Searching crystals with the Heusler structure that contain gold for a wanted shear modulus

Here we ask which of 12 crystals with the Heusler structure that contain gold comes within 0.40 GPa of a shear modulus of 30.72 GPa. Calculations with PET-OMAD-S in UPET 0.3.1 are run for one candidate after another. Here are the values of formation energy for the candidates, known from earlier calculations.

| candidate | formation energy (eV/atom) |
|---|---|
| TiInAu2 | -0.33 |
| HfInAu2 | -0.43 |
| MgScAu2 | -0.77 |
| YInAu2 | -0.73 |
| ScInAu2 | -0.66 |
| HfAlAu2 | -0.54 |
| ScAlAu2 | -0.73 |
| Y2AgAu | -0.61 |
| HfZnAu2 | -0.47 |
| TiAlAu2 | -0.48 |
| AuPd2Bi | -0.21 |
| Cd2AgAu | -0.14 |

When choosing among crystals with the Heusler structure that contain gold, it helps that a higher formation energy has mostly gone with a lower shear modulus in earlier results for such crystals. We let this guide the search. First up is Cd2AgAu. Its shear modulus is 17.78 GPa. The value lies below the target, so we turn to Y2AgAu, whose formation energy of -0.61 eV/atom is lower. It comes out at 30.91 GPa. With that, this crystal meets the target of 30.72 GPa, and no further candidates need checking.